The aim is to find the biaxial strain in the (001) plane at which the minimum direct gap of PbTiO3 (I4/m) reaches 2.299 eV, within 0.007 eV. Calculations with PBEsol in Quantum ESPRESSO are used to answer this. Calculations are available only at the settings 0, +1, +2 and +3 %.

The first run, at 0 %, gives 2.200 eV. The result of the first run, made at an end of the range, is too low. Only settings on one side are left, and +2 % comes next, giving 2.294 eV. The result falls within the tolerance, which ends the search after two runs.